## The strain along [111] under uniaxial stress at which AlSb (zinc blende) reaches a target maximum zone-centre phonon frequency without LO shift

We want to find the strain along [111] under uniaxial stress at which the maximum zone-centre phonon frequency without LO shift of AlSb (zinc blende) reaches 308.7 cm⁻¹, within 0.5 cm⁻¹. We answer this with calculations using PBE in VASP 6.6.1. Only the following settings are possible for the runs: -3, -2, -1 and 0 %.

We start at 0 %. The result is 304.8 cm⁻¹.

The search started at one end of the range, and the result was too low. That leaves only the settings on one side. I chose -1 % for the next run. The result was 308.6 cm⁻¹.

That is close enough to the target of 308.7 cm⁻¹. The search stops here.